## Among point defects in crystals that contain indium, one crystal with the wanted substitution energy

One at a time, 14 point defects in crystals that contain indium are examined with MACE-MPA-0+D3(BJ) in MACE 0.3.16 to find a crystal whose substitution energy comes to 0.86 eV, within 0.20 eV.

Each candidate's change in volume per atom is known from earlier work of this kind and is shown in the following table.

<table>
<tr><th>candidate</th><th>crystal structure</th><th>defect</th><th>change in volume (%)</th></tr>
<tr><td>GaInAs2</td><td>P3m1</td><td>Ge-doped, cell of 36 atoms</td><td>0.065</td></tr>
<tr><td>InAlSb2</td><td>P-4m2</td><td>Ga-doped, −2.25% biaxial strain in the (001) plane, cell of 32 atoms</td><td>0.019</td></tr>
<tr><td>Ga2In2Se3S</td><td>P3m1</td><td>Br-doped, cell of 32 atoms</td><td>0.721</td></tr>
<tr><td>LiInAsCl</td><td>R3m</td><td>Se-doped, cell of 28 atoms</td><td>-0.071</td></tr>
<tr><td>In2SeS</td><td>R3m</td><td>As-doped, cell of 32 atoms</td><td>0.530</td></tr>
<tr><td>AlGa4InAs2P4</td><td>Cm</td><td>Si-doped, cell of 36 atoms</td><td>0.556</td></tr>
<tr><td>InCuSe2</td><td>I-42d</td><td>Ti-doped, cell of 32 atoms</td><td>-1.282</td></tr>
<tr><td>Al2GaInN4</td><td>I-4</td><td>Zn-doped, cell of 32 atoms</td><td>0.937</td></tr>
<tr><td>InSb</td><td>wurtzite</td><td>Al-doped, cell of 36 atoms</td><td>-1.091</td></tr>
<tr><td>Al2Ga4InSb7</td><td>Cm</td><td>Zn-doped, cell of 28 atoms</td><td>-0.182</td></tr>
<tr><td>AlIn5P6</td><td>Pm</td><td>Cd-doped, cell of 24 atoms</td><td>-0.347</td></tr>
<tr><td>Al3GaIn2N6</td><td>P3m1</td><td>Si-doped, cell of 36 atoms</td><td>3.990</td></tr>
<tr><td>Ga2In2TeSe3</td><td>P3m1</td><td>Sb-doped, cell of 32 atoms</td><td>0.447</td></tr>
<tr><td>Al2In2AsP3</td><td>Pm</td><td>Se-doped, cell of 32 atoms</td><td>-0.243</td></tr>
</table>

In point defects in crystals that contain indium, as earlier calculations show, a larger change in volume per atom mostly coincides with a higher substitution energy. The search takes this tendency as its guide. The first candidate is Ti-doped InCuSe2, whose substitution energy comes out as -0.65 eV. Too low, then. Moving to a larger change in volume per atom leads to Ge-doped GaInAs2 (0.065 %), for which the calculation returns 0.86 eV. That matches the target of 0.86 eV, so this crystal is the one being looked for.